### Which of the crystals with the wurtzite structure meets the elastic constant C13 target

This search goes through 13 crystals with the wurtzite structure, one at a time, until one shows an elastic constant C13 of 64.6 GPa within 2.0 GPa. Method: PBE in SIESTA. Known mean nearest-neighbour distance of the candidates, taken from earlier calculations:

| candidate | mean nearest-neighbour distance (Å) |
|---|---|
| HgSe | 2.68 |
| AlP | 2.39 |
| MgSe | 2.61 |
| AlSb | 2.70 |
| MnSe | 2.57 |
| CuH | 1.73 |
| CuS | 2.26 |
| InN | 2.20 |
| CdS | 2.58 |
| BN | 1.57 |
| ZnTe | 2.71 |
| BP | 1.98 |
| GaAs | 2.50 |

In crystals with the wurtzite structure, mean nearest-neighbour distance is a useful guide, since earlier results mostly pair a larger mean nearest-neighbour distance with a lower elastic constant C13.

A first calculation for CuH gives 93.2 GPa. That is too high, so the next candidate should have a larger mean nearest-neighbour distance: CuS, with 2.26 Å, which gives 64.7 GPa. Close enough to 64.6 GPa, so this crystal is the one looked for.